**Which of the crystals of three elements has the wanted minimum direct gap**

The aim is to find, among 14 crystals of three elements, one with a minimum direct gap of 6.78 eV, within a tolerance of 0.10 eV. The calculations use G0W0@PBE in VASP and are done one candidate at a time. The atomic positions and cell shapes were taken from a prior relaxation with r2SCAN+D3(BJ). The table below gives the mean atomic mass of every candidate, which is known beforehand.

```
candidate  structure  mean atomic mass (u)
MgTiSe3         P4mm                 61.82
Al2TeSe         P3m1                 65.13
W2SeS3          Pmm2                 90.47
GaIn3Te4        P3m1                115.57
NbS2Cl2         C2/m                 45.59
AgNO2           Imm2                 38.47
MgGeO3          P4mm                 28.99
WTeSe          P-3m1                130.14
ZrHf2S6        P-3m1                 71.17
SrPbBr4       P4/nmm                102.41
ScHO2         Cmc2_1                 19.49
MoTeSe         P-3m1                100.84
Ga3InTe4        P3m1                104.30
HfSnS4          P3m1                 70.91
```

Earlier results for crystals of three elements show that those with a higher mean atomic mass mostly have a smaller minimum direct gap. This guides the choice of the next candidate.

The first candidate is Ga3InTe4, whose minimum direct gap comes out at 1.16 eV. The value lies below the target. The next candidate, ScHO2, has a lower mean atomic mass of 19.49 u and yields 6.83 eV. This is the crystal we were looking for, and the search ends here.